Which of 10 crystals that contain niobium comes to a Young's modulus of 264 GPa, within 10 GPa? Calculations with PET-OMat-S in UPET, made one candidate at a time, answer this.

The table below lists the mean nearest-neighbour distance of each candidate, taken from earlier calculations.

```
candidate   structure  mean nearest-neighbour distance (Å)
TaNbP2           Imm2                                 2.54
Nb3VB4             Pm                                 2.11
TiNbMo2          Cmmm                                 2.72
NbTe4          P4/mcc                                 2.90
ErNbMo4         F-43m                                 2.84
HfNb3O8          Pmmm                                 2.06
NbMnB2           Amm2                                 2.04
HfNbRu4Si4     P4/mmm                                 2.48
NbSnBi             Cc                                 2.93
NbSi4C5           R3m                                 1.92
```

Earlier results for crystals that contain niobium show that those with a larger mean nearest-neighbour distance mostly have a lower Young's modulus, and I used this to guide the choice. A first calculation for ErNbMo4 gave 142 GPa. The value was too low. HfNbRu4Si4 has a smaller mean nearest-neighbour distance (2.48 Å) and gave 164 GPa. With the result too low, a smaller mean nearest-neighbour distance was called for, and Nb3VB4 (2.11 Å) came next, giving 462 GPa. The search produced no crystal with the desired property. The closest value, 164 GPa, was obtained for HfNbRu4Si4. According to the computed results and the selection rule, a suitable crystal should have a mean nearest-neighbour distance between 2.11 Å and 2.48 Å, but none of the candidates still untried has a mean nearest-neighbour distance in that range.